## A wanted density for SrHCl (P4/nmm): finding the right share of Cl replaced by Br

Here it is shown how the share of Cl replaced by Br can be found at which the density of SrHCl (P4/nmm) equals 3.669 g/cm³ to within 0.040 g/cm³. Each run is a calculation with PET-OMAD-S in UPET 0.3.1. Runs are restricted to a fixed set of settings, namely 0, 25, 50, 75 and 100 %.

The first run is made at 25 %, and a value of 3.875 g/cm³ is obtained.

Here the result lies too high. To find out which way to go, a second run is needed, and it is made at 0 %. A value of 3.660 g/cm³ is obtained.

This is within the tolerance, so the search is complete.